The question is which of 12 crystals of three elements has a band gap of 1.535 eV, within 0.100 eV. The band gap is calculated with G0W0@LDA in ABINIT, for one candidate at a time. The crystal structures had been relaxed with LDA before these calculations. The following table gives the mean atomic mass of every candidate. This property is known in advance.

```
candidate         structure  mean atomic mass (u)
BaZrO3     cubic perovskite                 55.31
Zn2CdSe3               P3m1                 80.01
Al2InSb3               P3m1                 89.01
BaTiO3                 Amm2                 46.64
Al2InAs3               P3m1                 65.59
CuSbBr4                P2/m                 84.15
Al2InP3                P3m1                 43.62
BaTiO3                 P4mm                 46.64
Zn2TeSe                P3m1                 84.33
SrZrO3     cubic perovskite                 45.37
SrTiO3     cubic perovskite                 36.70
InAlSb2               P-4m2                 96.33
```

For crystals of three elements, a higher mean atomic mass mostly goes with a smaller band gap. The search uses this as a guide. The search starts with Al2InP3. It gives 1.885 eV. The result is too high. The next candidate is BaTiO3 (Amm2), with a higher mean atomic mass of 46.64 u. It gives 3.631 eV. The result for BaTiO3 (Amm2) goes the wrong way. The mean atomic mass is therefore not the only factor. The search continues. As the value was above the target, CuSbBr4 was calculated next, having a higher mean atomic mass, 84.15 u. It gave 1.395 eV. By a linear estimate, the target needs a mean atomic mass of about 81.80 u. Among the remaining crystals, Zn2CdSe3 is closest (80.01 u). It gives 1.544 eV. The value is close enough to 1.535 eV. This crystal is therefore the answer.